The question: at which biaxial strain in the (001) plane does the maximum zone-centre phonon frequency without LO shift of ZnHgTeS (Pmm2) reach 415.0 cm⁻¹, within 0.6 cm⁻¹? Calculations with Stillinger-Weber in LAMMPS 22 Jul 2025 answer it. Runs are available only at -0.8, 0, +0.8 and +1.6 %.

We begin at 0 %. The result is 418.9 cm⁻¹. This value is too high. One run does not show which way to go. So a second run is made at -0.8 %, and it gives 422.6 cm⁻¹. By a linear estimate, the target lies at about +0.84 %. The nearest setting available is +0.8 %, which yields 415.3 cm⁻¹. This falls within the tolerance. No further runs are needed.